The lattice parameter a of W4SeS7 (P3m1) is to be brought to 3.165 Å, within 0.001 Å, by adjusting the pressure. All runs use PBE+D3(BJ) in VASP. Results can be obtained at 0, 0.5, 1 and 2 GPa. Intermediate or additional settings are not available.

The run at 0 GPa returns 3.169 Å. At this stage the result is too high. It is known that pressure usually shortens the lattice parameters. The search therefore moves to 1 GPa, where the value is 3.160 Å. From the last two runs, a linear estimate puts the target at approximately 0.44 GPa. The nearest setting that can be used is 0.5 GPa, which gives 3.164 Å. The target is thereby reached within the tolerance, which ends the search after a total of three runs.